**Solution: choosing the biaxial strain in the (001) plane that gives Zr2WMoN4 (Cm) its wanted mean nearest-neighbour distance**

Question: which biaxial strain in the (001) plane gives Zr2WMoN4 (Cm) a mean nearest-neighbour distance of 2.175 Å, within 0.001 Å? It is answered by runs with PBEsol in VASP. The setting must be one of -1, -0.5, 0, +0.5 and +1 %, as no other runs are possible.

The first run, at 0 %, gives 2.186 Å. Here the value is too high. It is known that stretching a crystal usually moves its atoms apart, so -0.5 % is chosen next. The run gives 2.181 Å. A straight line through the last two runs reaches the target at about -1.10 %. The nearest available setting is -1 %, which gives 2.175 Å. The search therefore ends here, after three runs, with a result close enough to 2.175 Å.